For KNbO3 (cubic perovskite), the biaxial strain in the (001) plane was sought at which the band gap equals 3.459 eV to within 0.008 eV, using GPAW with HSE06@PBE. The geometries were taken from an earlier relaxation with PBEsol. Of all conceivable settings, runs are possible only at -2, -1, 0, +1 and +2 %.

At +2 %, the first calculation yielded 3.305 eV. A value that was too low was obtained with the first run, which used an extreme setting. Settings on one side only are left to be tried. +1 % was run next and yielded 3.360 eV. From a straight line through the last two points, the target is expected at approximately -0.8 %, so the nearest available setting, -1 %, was used next, giving 3.436 eV. A straight line through the last two runs reaches the target at about -1.6 %. The nearest available setting, -2 %, gave 3.457 eV. With 3.457 eV at -2 %, the target is met, and the search ends after four runs.

A complete list of the runs, in the order in which they were performed, is given in the table below.

| strain (%) | band gap (eV) |
|---|---|
| 2 | 3.305 |
| 1 | 3.360 |
| -1 | 3.436 |
| -2 | 3.457 |